# Finding the share of Al replaced by B that gives AlN (wurtzite) its wanted density

For AlN (wurtzite), we search for the share of Al replaced by B that brings the density to 3.187 g/cm³, within 0.010 g/cm³. Each run uses PBE in Quantum ESPRESSO 7.5. Only the settings 0, 25, 50, 75 and 100 % are available for a run, and the search stays within them.

We start at 50 % and obtain 3.311 g/cm³. The result lies above the target, and one run leaves the direction open. We therefore calculate at 100 % and find 3.453 g/cm³.

The last two runs, joined by a straight line, point to about 6 %. At 0 %, the nearest available setting, we find 3.189 g/cm³. That is close enough to the target of 3.187 g/cm³, and the search ends here.